This search seeks the biaxial strain in the (0001) plane for which Al2SbAs (R3m) has a mean nearest-neighbour distance of 2.5273 Å, with a tolerance of 0.0007 Å. Each run is a PBEsol calculation performed in VASP 6.6.1. Calculations are available only at the following settings: -0.5, 0, +0.5 and +1 %.

The initial setting is 0 %. This gives 2.5182 Å.

The result up to this point is too low. Given that stretching a crystal usually moves its atoms apart, the setting +0.5 % is examined next. It gives 2.5226 Å.

According to a linear estimate based on the last two runs, the target should be met at about +1.03 %. At +1 %, the nearest setting that can be used, the result is 2.5270 Å.

The target of 2.5273 Å is thereby met within the tolerance, and the search stops here.